What we set out to find was the biaxial strain in the (0001) plane that brought the volume per atom of InAlN2 (P3m1) to 12.945 Å³ within 0.030 Å³, using r2SCAN calculations in VASP 6.6.1. Only the settings -1.6, -0.8, 0, +0.8 and +1.6 % are admissible for the calculations.

To begin with we ran at −0.8 %, and the result was 12.788 Å³. At this point the value was too low. We knew that stretching a crystal usually gives it more volume, so we moved to 0 %, which gave 12.938 Å³. This result was close enough to the target of 12.945 Å³, and the search ended after two runs.